Pressure as a control on the density of TaNbN2 (Pmm2)

Using revPBE in SIESTA, we look for the pressure that brings the density of TaNbN2 (Pmm2) to 11.83 g/cm³, allowing a tolerance of 0.03 g/cm³. It should be kept in mind that the calculations were restricted to 0, 5, 10 and 15 GPa.

A first calculation at 0 GPa gives a value of 11.32 g/cm³.
The current value is too low, and the physics offers a clear guide here: pressure raises the density. Following this, the search turns to 10 GPa, where the value is 11.66 g/cm³.
From a linear estimate based on the last two runs, the target should lie near 15.0 GPa. A run at the nearest available setting, 15 GPa, gives 11.82 g/cm³.
The value falls within the tolerance, and the search stops here, having used three runs.